# Screening crystals that contain titanium by elastic constant C11

Calculations with PET-MAD-S 1.6 in UPET 0.3.1 are used, one candidate at a time, to find which of 12 crystals that contain titanium reaches an elastic constant C11 of 538 GPa, allowing 20 GPa. The table below lists the formation energy for each candidate, taken from earlier calculations.

| candidate | structure | formation energy (eV/atom) |
|---|---|---|
| TiV2C3 | P-3m1 | -0.7493 |
| Ti4SiC3 | P6_3/mmc | -0.9941 |
| TiMoGe2 | P4mm | -0.2990 |
| TiZn2AuPd4 | R-3m | -0.5004 |
| Zr2TiN | P6_3/mmc | -0.9221 |
| ScTiCN | R3m | -1.5024 |
| TiTaN2 | P-6m2 | -1.6412 |
| Ti12GaIn2Sn | P-6m2 | -0.2677 |
| TiNbB | P3m1 | -0.3200 |
| TiZnI6 | R-3 | -0.8433 |
| TiTa2Nb3N6 | P3m1 | -1.4476 |
| Ti7Nb | Im-3m | 0.1213 |

Within crystals that contain titanium, previous results suggest that a higher formation energy usually comes with a lower elastic constant C11, so the formation energy serves as a guide.

Starting with Ti12GaIn2Sn, the calculation gives 181 GPa. As the result is too low, the search moves to a lower formation energy and takes TiTa2Nb3N6 (-1.4476 eV/atom), which comes out at 532 GPa. The value is close enough to the target of 538 GPa, so the search ends with this crystal.